The task is to find, among 10 crystals that contain arsenic, one with a density of 4.7 g/cm³, within 0.2 g/cm³. Candidates are calculated one by one with PBE in VASP.

The mean atomic mass is known for every candidate. It is given below:

```
candidate,structure,mean atomic mass (u)
SrIn2As2,P6_3/mmc,93.4
AlAs,rock salt,51.0
Al2Ga4As3P3,Cm,54.2
Ga2AsP,P3m1,61.3
BaPd2AsP,P4mm,91.2
Mn2AsPO8,Amm2,28.6
Al4GaIn2As7,Imm2,66.6
Cd2AgAuAs2,R3m,113.3
GaIn4Sb3As2,R3m,104.4
TaNb3As3P,P1,89.4
```

The choice is guided by earlier results. For crystals that contain arsenic, a higher mean atomic mass mostly means a higher density. The first candidate is SrIn2As2. Its density comes out at 5.3 g/cm³. The result is above the target, so we pick a crystal with a lower mean atomic mass. This is TaNb3As3P, with 89.4 u. It yields 8.6 g/cm³. TaNb3As3P does not follow the rule of thumb. Its result lies further from the target. The mean atomic mass is clearly not the only factor, and the search goes on. Since the result is too high, the next choice is Mn2AsPO8, with a lower mean atomic mass of 28.6 u. The calculation gives 4.1 g/cm³. The result is below the target, so we pick a crystal with a higher mean atomic mass. This is AlAs, with 51.0 u. It yields 4.5 g/cm³. Its result meets the target of 4.7 g/cm³. This crystal is the answer.